## Finding the biaxial strain in the (110) plane that gives In2CdO4 (spinel) the wanted minimum direct gap

Goal: find the biaxial strain in the (110) plane at which In2CdO4 (spinel) has a minimum direct gap of 0.79 eV, give or take 0.01 eV. Method: PBE in CP2K 2026.2. The settings we could run are 0, +0.75, +1.5 and +2.25 %. Nothing in between was computed.

Starting point 0 %, result 0.96 eV. First run: an extreme setting, and the value is too high. There is nothing further out in that direction, so the search moves the other way. +1.5 % gives 0.85 eV. The last two runs, joined by a straight line, hit the target at roughly +2.32 %. +2.25 % is the nearest setting I can use, and it gives 0.79 eV. Close enough to the target of 0.79 eV. Done after three runs.